We look for a band gap of 0.52 eV, to within 0.10 eV, among 13 crystals that contain gallium, calculating the candidates one by one with PBEsol in GPAW 26.7.0. The calculations start from structures that had already been relaxed with HSE06.

The mean atomic mass needs no new calculation. The values for all candidates are these:

```
candidate           mean atomic mass (u)
GaBiSeO6 (P312)                       50
Al2Ga3As5 (Imm2)                      64
Ga3In2As5 (Imm2)                      81
TaGaO4 (P2/c)                         52
GaInS2 (R3m)                          62
Ga3AsN2 (Cmc2_1)                      52
Al4GaAsP4 (Cm)                        38
GaBiTeO6 (P312)                       56
GaAsO3 (R3m)                          39
Al3GaP4 (Amm2)                        34
Ga2In2Te5S (Cm)                      104
GaBiSO6 (P312)                        45
Zn2GaAgSe4 (I-42m)                    78
```

Within crystals that contain gallium, earlier results show the mean atomic masses and band gaps mostly moving in opposite directions, with a higher mean atomic mass usually meaning a smaller band gap. This is what guides our choice.

GaBiSeO6 goes first, with a band gap of 1.80 eV. The value is too high. Zn2GaAgSe4 has a higher mean atomic mass, namely 78 u, so it comes next, giving 0.62 eV. This crystal meets the target of 0.52 eV within the tolerance, which ends the search after two runs.